This workflow looks for the biaxial strain in the (0001) plane that brings the mean nearest-neighbour distance of ZnAl2SnO6 (P-3m1) to 1.891 Å, with a tolerance of 0.001 Å. The calculations use PBE+D3(BJ) in VASP. Calculations are possible at -2, -1, 0, +1 and +2 %. Settings in between these values are not covered.

The first run, at +2 %, gives 1.911 Å.

Because stretching a crystal usually moves its atoms apart, and the value so far is too high, the workflow moves to +1 %. This run gives 1.904 Å.

A linear estimate from the last two results places the target near -0.9 %. The next run is therefore at -1 %, the closest setting available, and it gives 1.891 Å.

This value matches 1.891 Å within the tolerance, which ends the search.